You wanted to know what biaxial strain in the (11-20) plane brings the volume per atom of GaN (wurtzite) to 11.674 Å³, give or take 0.030 Å³. I ran LDA calculations in Quantum ESPRESSO 7.5 to find out. Bear in mind that the only settings available for runs are 0, +1.2, +2.4 and +3.6 %.

At 0 %, the starting point, the result was 11.079 Å³. Because stretching a crystal usually gives it more volume, a value that is too low tells you which side of the range to search. I therefore went to +1.2 % and got 11.262 Å³.

A linear estimate from the last two points puts the target at roughly +3.9 %, so the next run was at +3.6 %, the closest available setting, giving 11.656 Å³. That falls within the tolerance, so no further runs were needed.